This section searches 10 crystals that contain boron for a minimum direct gap of 2.73 eV ± 0.10 eV. Calculations use PBE in CP2K 2026.2, one candidate at a time.

Table: volume per atom per candidate, from earlier calculations.

```
candidate	structure	volume per atom (Å³)
AlBN2	P3m1	8.333
ScGaBN3	P3m1	10.819
Al2InBN4	Cm	10.636
ScAl2BN4	P-42m	10.251
AgBS2	I-42d	16.430
BAs	zinc blende	14.010
InBP2	P-4m2	18.194
AlB2N3	R3	7.504
MgZrB2O6	R-3	10.299
ZrAlIn2BO6	R3m	15.287
```

Trend used for selection, valid for crystals that contain boron: a larger volume per atom usually goes with a smaller minimum direct gap, according to earlier results.

1. ScGaBN3 is calculated first. Result: 2.39 eV.
2. Since the value is below the target, ScAl2BN4 is chosen for its smaller volume per atom (10.251 Å³). Result: 2.70 eV.

This crystal is the one that was looked for.